The question is which of 16 crystals of space group I-4 has a band gap of 4.32 eV, within 0.20 eV. I calculated the band gap for one candidate at a time, with r2SCAN in VASP 6.6.1. Earlier calculations give the volume per atom of each candidate. Here they are:

\begin{tabular}{lr}
\hline
candidate & volume per atom (Å³) \\
\hline
Hg2GeSnP4 & 23.896 \\
GaIn4As5 & 27.246 \\
ScBiO4 & 26.599 \\
SiSnPb2Sb4 & 28.350 \\
AlTlAg2S4 & 23.344 \\
BeAg2SiS4 & 19.084 \\
Al4As2PN & 18.302 \\
TiSnSe4 & 30.388 \\
Ga4Sb2AsP & 24.866 \\
InAg2BSe4 & 23.467 \\
LaHf2TaO8 & 12.271 \\
AlGaIn2N4 & 13.039 \\
SrMgZrSnO6 & 12.702 \\
BeTeO4 & 14.807 \\
Si9Pb & 21.582 \\
Mg2SiGeAs4 & 23.997 \\
\hline
\end{tabular}

Earlier results for crystals of space group I-4 show that those with a larger volume per atom mostly have a smaller band gap. I used that to choose among the candidates. AlGaIn2N4 came first. Its band gap is 1.36 eV. This falls short. LaHf2TaO8 has a smaller volume per atom, 12.271 Å³, so I tried it next. It gives 4.41 eV. That settles it, after two runs in total.